Calculations with PBEsol in VASP 6.6.1 are used to determine the biaxial strain in the (001) plane at which the volume per atom of GaInSbP (Pmm2) comes to 27.35 Å³, within a tolerance of 0.04 Å³. The calculations, however, can only be carried out at -1, 0, +1 and +2 %, and at no other settings.

A first calculation at 0 % returns 26.84 Å³. The result up to this point is too low. It is known that stretching a crystal usually gives it more volume, so the setting has to be shifted accordingly, and with +1 % the calculation gives 27.11 Å³. From the last two points, a straight line hits the target at about +1.9 %. Running at +2 %, as close as the settings allow, yields 27.36 Å³. Since this is within the tolerance, no further runs are needed, and the search ends after three runs.